I ask at which strain along [110] under uniaxial stress the density of Sr2HfNbO6 (P4/mmm) reaches 6.871 g/cm³, within 0.005 g/cm³, and answer it with LDA calculations in VASP 6.6.1. Only the settings 0, +0.75, +1.5 and +2.25 % are open to calculation.

The first run, at 0 %, gives 6.902 g/cm³.

With the value too high at this point, I use the fact that stretching a crystal usually lowers its density. Accordingly I run +1.5 % next, which gives 6.838 g/cm³.

On a straight line through the last two runs the target lies at about +0.73 %, so I go to +0.75 %, the nearest setting on offer. It gives 6.870 g/cm³.

This is within the tolerance, so I stop here.